Picking a crystal by its band gap among crystals of three elements

Which of these 12 crystals of three elements has a band gap of 6.3 eV, within 0.3 eV? We calculate the band gap one candidate at a time with PBE in Quantum ESPRESSO. The crystal structures were relaxed beforehand with r2SCAN, a different method from the one used here. The mean atomic mass of each candidate is already known and listed here.

| candidate | structure | mean atomic mass (u) |
|---|---|---|
| AlIn2As3 | Imm2 | 80.2 |
| WPbO4 | I4_1/a | 75.8 |
| SnPb5Se6 | C2/m | 135.7 |
| WMo2N3 | P6_3/mmc | 69.6 |
| Ca3MgF8 | Pm-3m | 24.7 |
| WMo3N2 | P-4m2 | 83.3 |
| HfSiC2 | R3m | 57.6 |
| AgSbO3 | R-3c | 55.5 |
| CaMg3F8 | Pm-3m | 22.1 |
| Hf4Al3C6 | P6_3/mmc | 66.7 |
| Hf3SiO8 | P-43m | 57.6 |
| CaCu2Pt3 | Cmmm | 125.4 |

We can use what is known for crystals of three elements. In earlier results, those with a higher mean atomic mass mostly had a smaller band gap, so that is how we pick.

The first calculation, for WMo3N2, gives a band gap of 0.0 eV. Too low, which points to a lower mean atomic mass. Ca3MgF8, at 24.7 u, gives 6.5 eV. The search stops with this crystal, since it is the one we were looking for.